For IrO2 (rutile), the pressure is varied until the density is 11.63 g/cm³ within 0.02 g/cm³. Each run is a PBE calculation in the unnamed code. The settings open to us are limited to -1, 0, 0.3, 0.7, 1.5, 3, 5, 7.5 and 10 GPa.

Starting at 0 GPa: 11.41 g/cm³. Current result too low, and pressure raises the density, so the search moves to 1.5 GPa. Result: 11.48 g/cm³. A linear estimate from the last two runs points to about 4.71 GPa. The closest available setting, 5 GPa, gives 11.63 g/cm³. The search ends with this run, as the result lies within the tolerance.